We search 13 crystals that contain indium for a longitudinal speed of sound of 4.64 km/s, allowing 0.10 km/s. The longitudinal speed of sound of each candidate is computed separately with MACE-MPA-0 in MACE.

Earlier calculations give the mean nearest-neighbour distance of each candidate:

| candidate | mean nearest-neighbour distance (Å) |
|---|---|
| AlGaInSb3 (P3m1) | 2.7106 |
| NaIn2 (I4/mmm) | 3.3162 |
| AlGa4In3O12 (R3) | 1.9748 |
| AlGaIn2S6 (P-6m2) | 2.4511 |
| ScIn2N3 (Cc) | 2.1307 |
| AlInP2 (P-4m2) | 2.4447 |
| In3O4 (Fd-3m) | 2.2386 |
| Al2Ga3InSb4As2 (C2) | 2.7499 |
| Y3Sc4InN8 (Pm) | 2.2903 |
| GaIn2AsP2 (I-4m2) | 2.5216 |
| Y3In2N5 (R-3m) | 2.4076 |
| AlGaIn2Sb3As (Amm2) | 2.6561 |
| In2Fe3Mo3 (R-3m) | 2.6306 |

Among crystals that contain indium, a larger mean nearest-neighbour distance has mostly gone with a lower longitudinal speed of sound in earlier results, and the search uses this as a guide. The first result, for In3O4, is 4.88 km/s. Since the value is above the target, we turn to Y3Sc4InN8, with a larger mean nearest-neighbour distance of 2.2903 Å. It returns 8.01 km/s. The result for Y3Sc4InN8 moved away from the target, against the rule of thumb, so the mean nearest-neighbour distance is not all that counts. The search continues. To bring the value down, the next candidate has a larger mean nearest-neighbour distance. This is NaIn2 at 3.3162 Å, giving 2.60 km/s. Since the value is below the target, we turn to Al2Ga3InSb4As2, with a smaller mean nearest-neighbour distance of 2.7499 Å. It returns 3.37 km/s. Too low. The next choice is AlGaIn2S6, whose mean nearest-neighbour distance of 2.4511 Å is smaller, and its result is 5.50 km/s. A straight line through the last two results puts the target at a mean nearest-neighbour distance of about 2.5717 Å. Of the remaining candidates, GaIn2AsP2 comes nearest (2.5216 Å), and it gives 4.64 km/s. The result is close enough to 4.64 km/s, and this crystal completes the search.